The following question is considered: which of 14 crystals of space group P1 has a band gap of 2.47 eV, within 0.10 eV? The band gap is obtained with HSE06 in VASP 6.6.1, one candidate after another. The crystal structures had been relaxed beforehand with r2SCAN. The following table gives the mean atomic mass of the candidates, which is available before any calculation is made.

| candidate | mean atomic mass (u) |
|---|---|
| Ga3In3As5P | 79.9 |
| ZnCu2GeTeSe3 | 78.7 |
| Al2GaInSbN3 | 50.3 |
| HfTi7O16 | 32.1 |
| Cd4HgTe4Se | 124.0 |
| Ga2CuAgSe4 | 78.3 |
| Sc4AlGa2BN8 | 29.3 |
| In2CdSeS3 | 73.9 |
| AlGa10InSb8As4 | 88.0 |
| Al4Cu4TeSe3S4 | 53.4 |
| Li4SiGeS6 | 26.7 |
| Hg2GeSnAsP3 | 95.0 |
| In2CdSe3S | 87.3 |
| Li2AlInSeS3 | 41.4 |

The choice is guided by a trend seen in earlier results for crystals of space group P1: among them, a higher mean atomic mass mostly goes with a smaller band gap. As the first candidate, In2CdSeS3 is taken. Its band gap comes out as 2.33 eV. Since the value falls short of the target, a candidate with a lower mean atomic mass is chosen, namely Al4Cu4TeSe3S4 (53.4 u). The calculation yields 2.43 eV. The result lies within the tolerance of the target, so this is the crystal that was looked for, and the search is concluded after two runs.